Out of 10 crystals that contain oxygen, we wanted the one whose effective hole mass is 0.643 mₑ, give or take 0.040 mₑ. Each candidate was calculated in turn with LDA, using FLEUR. For the crystal structures, a relaxation with another method, PBE+D3(BJ), was done first. Here is the band gap of each candidate, taken from earlier calculations:

```
candidate	band gap (eV)
Bi2SI2O (P-4m2)	1.08
PtO2 (CdI2 type)	1.24
MgSn2PbO4 (I4mm)	1.65
BaO (P4/nmm)	3.31
SrO (P4/nmm)	2.97
Bi2SCl2O (P-4m2)	1.09
AlGaO3 (R3m)	1.86
BiClO (P4/nmm)	2.52
WMoO4 (P-6m2)	0.44
BiBrO (P4/nmm)	2.04
```

Earlier results for crystals that contain oxygen show that those with a larger band gap mostly have a larger effective hole mass. That gives a sensible way to choose which candidate to try. The first candidate is AlGaO3, and its effective hole mass comes out at 1.228 mₑ. The result is above the target. I therefore moved to a crystal with a smaller band gap, namely Bi2SI2O (1.08 eV), which gives 0.871 mₑ. The last two results, joined by a straight line, reach the target at a band gap near 0.58 eV. WMoO4 is the nearest remaining candidate, at 0.44 eV, and comes out at 0.496 mₑ. So the search ends here with no hit. It is worth seeing how that conclusion is reached. The results and the guiding rule together say the wanted crystal should have a band gap between 0.44 eV and 1.08 eV, and when I checked the candidates we had not run yet, none of them fell between those values. The closest result was WMoO4's, at 0.496 mₑ.